At what biaxial strain in the (001) plane does the density of Te (Pm-3m) reach 6.589 g/cm³, within 0.020 g/cm³? Calculations with PBE in Quantum ESPRESSO answer this question. The settings open to calculation are -2, -1, 0, +1 and +2 %.

We begin at 0 %. The result is 6.485 g/cm³.
The current value is too low. Since stretching a crystal usually lowers its density, the setting should move accordingly. The next run uses -1 %. Its value is 6.585 g/cm³.
This value is close enough to the target of 6.589 g/cm³. No further run is needed.